## A search among crystals that contain barium for a crystal with a given formation energy

Which of 15 crystals that contain barium has a formation energy of -0.6907 eV/atom, within 0.1000 eV/atom? We calculate the formation energy one candidate at a time with PBE in GPAW. The candidates and their volumes per atom, known from earlier calculations, are listed below.

```
candidate            structure  volume per atom (Å³)
BaAg2O2                  P-3m1                  18.0
Ba3CdP2O                P4/mmm                  33.0
BaICl             half-Heusler                  41.8
BaZrAu2Se4                Imm2                  31.8
BaHfAl2O6               P4/mmm                  10.8
BaNaZn2Ge2               P-6m2                  24.1
BaHf2SnO6                 Amm2                  14.8
Ba2Ge                     Pnma                  39.9
BaMoO3        cubic perovskite                  13.4
BaSb2                   P2_1/m                  36.1
BaSnO2                     R3m                  21.7
BaO                   P6_3/mmc                  25.6
BaHCl                   P4/nmm                  23.8
Ba3Ti2SnO9              P4/mmm                  13.6
Ba2SrHf2TiO9              Cmmm                  14.1
```

Among crystals that contain barium, a larger volume per atom has mostly gone with a higher formation energy in earlier results, which helped direct the search.

The first calculation, for BaAg2O2, yields -0.9143 eV/atom. The result is below the target, so BaSnO2, with a larger volume per atom of 21.7 Å³, is calculated next and gives -1.7946 eV/atom. Against the rule of thumb, the step to BaSnO2 moved the result away from the target. The volume per atom is therefore not all that matters, and we carry on. To raise the result, we choose a crystal with a larger volume per atom, Ba3CdP2O at 33.0 Å³, which gives -1.2146 eV/atom. This is too low, so a crystal with a larger volume per atom comes next: Ba2Ge, whose volume per atom is 39.9 Å³. It gives -0.4932 eV/atom. A linear estimate from the last two results places the target near a volume per atom of 38.0 Å³, so we take BaSb2, the closest remaining candidate at 36.1 Å³, which yields -0.7278 eV/atom. This crystal therefore meets the target of -0.6907 eV/atom, which completes the search after five runs.